# Selection of a crystal with a prescribed reflectance at 589 nm from crystals of three elements

This record addresses the following question: which of 9 crystals of three elements has a reflectance at 589 nm of 64 %, within 2 %? The reflectance at 589 nm is calculated for one candidate at a time with BEEF-vdW in VASP 6.6.1. Values of band gap from earlier calculations are available for all candidates and are shown here.

| candidate | structure | band gap (eV) |
|---|---|---|
| AlAgO2 | R-3m | 1.47 |
| Sc2Ge2O7 | C2/m | 4.26 |
| CdCN2 | R-3m | 2.34 |
| ZnCN2 | R-3m | 2.15 |
| Cu4TeSe5 | I4/m | 0.00 |
| SrGeO3 | cubic perovskite | 0.00 |
| SrSiO3 | cubic perovskite | 2.54 |
| Ag4TeSe5 | I4/m | 0.00 |
| ScAgO2 | R-3m | 2.16 |

For crystals of three elements, earlier results indicate that band gap and reflectance at 589 nm mostly move in opposite directions. Candidates with a larger band gap are therefore expected to have a lower reflectance at 589 nm.

For CdCN2, the first crystal calculated, the reflectance at 589 nm is 15 %. Too low, so the search moves to a smaller band gap. Cu4TeSe5, with 0.00 eV, gives 65 %. The search therefore ends with this crystal, having required two runs in total.